**Finding the biaxial strain in its plane that gives WMoS4 (single layer) a chosen band gap**

For WMoS4 (single layer), the task is to find the biaxial strain in its plane at which the band gap equals 1.79 eV to within 0.01 eV. The runs below are TPSS calculations done in VASP. For the structure relaxation, PBE was used, which is not the method behind the values shown here. Keep in mind that the settings are fixed in advance. Only -1.5, -0.75, 0, +0.75 and +1.5 % can be used.

We start at 0 %. This gives 1.72 eV. We are below the target, but one run cannot tell us the direction. A second run at +0.75 % gives 1.55 eV. Since the last step went the wrong way, the next run is at -1.5 %, on the other side. The result is 1.83 eV. The target lies between the results at -1.5 % and 0 %, so the next run is at -0.75 %, between the two. It gives 1.80 eV. With 1.80 eV at -0.75 %, the target is reached, and the search is complete. For exactly 1.79 eV, interpolation between the runs gives a setting of about -0.656 %.